Which strain along [110] under uniaxial stress gives Si (diamond) a transverse strain of 0.42 %, within 0.04 %? To find out, we calculate the transverse strain with PBEsol in Quantum ESPRESSO 7.5 at several settings. Only the settings -2, -1, +1 and +2 % are open to calculation, and no values in between can be tried.

We begin at -1 % and obtain 0.22 %. So far the value is too low. Physics gives a clear hint here: a crystal that is stretched in one direction usually shrinks across it. Following that hint, we move to -2 % and obtain 0.44 %. The search is finished, since this value is close enough to 0.42 %. It took two runs. For exactly 0.42 %, interpolation between the runs suggests a setting of about -1.91 %.